This search looks for the biaxial strain in the (100) plane at which the volume per atom of InTlAsBr (Fmmm) hits 27.04 Å³ to within 0.08 Å³, using PBEsol as implemented in GPAW. Runs are possible only at -2, -1, 0, +1 and +2 %.

A first calculation at 0 % yields 27.79 Å³. Our last value was too high, and since stretching a crystal usually gives it more volume, we know where to look next. The run at −1 % gives 27.42 Å³. From the last two runs, a straight line predicts the target at roughly −2.0 %. The nearest setting on offer is −2 %. It yields 27.04 Å³. This is within the tolerance, and the search is complete after three runs.

Below is the full list of runs, in the same order as they were made.

```
strain (%)  volume per atom (Å³)
0                          27.79
−1                         27.42
−2                         27.04
```